We want to find the pressure at which CO2 (Cmce) has a minimum direct gap of 8.97 eV, give or take 0.02 eV. To do so, we run calculations with HSE06+D3 in VASP 6.6.1. It helps to keep in mind that the calculations cover just 0, 0.5, 1 and 2 GPa, and nothing beyond these settings.

At 0 GPa, the starting point, the result is 8.76 eV. The first run already used a setting at one end of the available range, and its result came out too low. That leaves only settings on one side to try, so the next run uses 1 GPa. It gives 8.97 eV. This run, at 1 GPa, gives 8.97 eV and meets the target. In all, two runs were needed.